### A crystal with a set minimum direct gap among crystals that contain phosphorus

Which of 13 crystals that contain phosphorus has a minimum direct gap of 1.54 eV, within 0.07 eV? The minimum direct gap is calculated for one candidate at a time, with LDA in GPAW. Structures come from an earlier relaxation with r2SCAN. Already available for all candidates: the mean atomic mass.

| candidate | structure | mean atomic mass (u) |
|---|---|---|
| Al5InP6 | P3m1 | 36.3 |
| Ga5InP6 | P3m1 | 54.1 |
| AlIn2AsP2 | Cm | 65.6 |
| Al5GaP6 | Cm | 32.5 |
| Al2In2SbP3 | Amm2 | 62.3 |
| Li3P | P6_3/mmc | 12.9 |
| B2PN | Pmc2_1 | 16.7 |
| Al4In2As3P3 | Cm | 54.6 |
| AlIn3AsP3 | P3m1 | 67.4 |
| K4CdP2 | R-3m | 47.2 |
| InPS4 | I-4 | 45.7 |
| Ga6SbAs2P3 | Cm | 65.2 |
| Al3BAs2P2 | Pm | 37.9 |

Earlier results for crystals that contain phosphorus show a trend. Those with a higher mean atomic mass mostly have a smaller minimum direct gap. This guides the choice of the next candidate.

Starting candidate: Al4In2As3P3, with 1.39 eV. That is too low. Next comes a crystal with a lower mean atomic mass: Ga5InP6, at 54.1 u. It gives 0.79 eV. Ga5InP6 went the wrong way. So the mean atomic mass alone does not decide the result. The search continues. Since the result falls short, the next pick has a lower mean atomic mass: Al5InP6 at 36.3 u, yielding 1.56 eV. The target was 1.54 eV. This crystal meets it. No further candidates are needed.